Finding a crystal with a given mean nearest-neighbour distance among crystals of three elements

This study searches among 10 crystals of three elements for one with a mean nearest-neighbour distance of 2.1433 Å, to within 0.0500 Å, calculating candidates one by one with PET-MAD-S 1.6 in UPET. The mean atomic mass of each candidate is known beforehand and appears in the table below.

```
candidate  structure  mean atomic mass (u)
AgBiF4        Pmn2_1                 65.47
Hf2TaN3        P-6m2                 96.66
VGaO4           P2/c                 30.78
TaSF2         P4/mmm                 62.75
TiZnO3           R3c                 32.25
SrPd2P2       I4/mmm                 72.48
KPbBr3          Amm2                 97.20
Mg3BN3        P4/mmm                 17.96
GaIn2N3         P3m1                 56.90
Pb2TeSe         Imma                155.24
```

Previous work on crystals of three elements indicates that a higher mean atomic mass usually accompanies a larger mean nearest-neighbour distance. This relation helps decide which candidate to try next.

Starting with SrPd2P2, we obtain 2.5278 Å. The value is above the target. The next candidate therefore has a lower mean atomic mass: TiZnO3, at 32.25 u, gives 1.8892 Å. A straight line through the last two results puts the target at a mean atomic mass of about 48.26 u. Of the crystals left, GaIn2N3 comes nearest (56.90 u), and it gives 2.0480 Å. A straight line through the last two results puts the target at a mean atomic mass of about 71.69 u. Of the candidates left, AgBiF4 (65.47 u) comes nearest, and it gave 2.3423 Å. Joining the last two results with a straight line points to a mean atomic mass of about 59.68 u. Among those still untried, TaSF2 (62.75 u) is nearest, and its result is 2.1096 Å. The result falls within the tolerance, so this crystal is the one sought, found after five runs.